### Using the pressure to bring the mean nearest-neighbour distance of Mg2SiSnN4 (C2) to a wanted value

Problem: at which pressure does the mean nearest-neighbour distance of Mg2SiSnN4 (C2) reach 1.867 Å, within 0.002 Å? We answer this with r2SCAN calculations in VASP. Calculations are available only at the following settings: 0, 4, 8, 12 and 16 GPa.

To start, we try 0 GPa, which gives 1.891 Å. Physics tells us that pressure usually brings the atoms closer together. With the current value too high, the search moves to 4 GPa, which gives 1.879 Å.

The linear estimate from the last two runs is about 8.0 GPa. Taking the nearest setting, 8 GPa, we find 1.867 Å. Since this result is within the tolerance of the target, no further run is needed.

Each run described so far appears in the following table, in order of execution.

| pressure (GPa) | mean nearest-neighbour distance (Å) |
|---|---|
| 0 | 1.891 |
| 4 | 1.879 |
| 8 | 1.867 |